## WMoSi2Ge2 (Cm): biaxial strain in the (001) plane required for a specified in-plane stress

This search looks for the biaxial strain in the (001) plane that brings the in-plane stress of WMoSi2Ge2 (Cm) to -8.689 GPa, to within 1.000 GPa, using PBEsol calculations in GPAW. Only the settings -2, -1, +1 and +2 % are supported for runs.

At -2 %, the first run yields -11.693 GPa. The current value is too low. Since more stretching needs more tensile stress, the next run uses -1 %, which gives -5.506 GPa. Between -2 % and -1 % the result passes the target of -8.689 GPa, but both values stay outside the tolerance and no further setting is available. The best result is -11.693 GPa, at -2 %. A straight line through the two results reaches the target at about -1.5 %.